The task was to find the strain along [0001] under uniaxial stress that brought the volume per atom of Ge3Sn (P3m1) to 25.99 Å³, within 0.03 Å³. Each run was a PET-OMAD-S calculation done in UPET. We could only run calculations at -2.4, -1.2, 0, +1.2 and +2.4 %, so we limited the search to these settings.

We started at 0 % and got 25.66 Å³.

At this point the value was too low. We knew that stretching a crystal usually gives it more volume, so we chose +2.4 % as the next setting, on the side that this pointed to. It gave 26.01 Å³. Since this was close enough to the target of 25.99 Å³, no further runs were needed.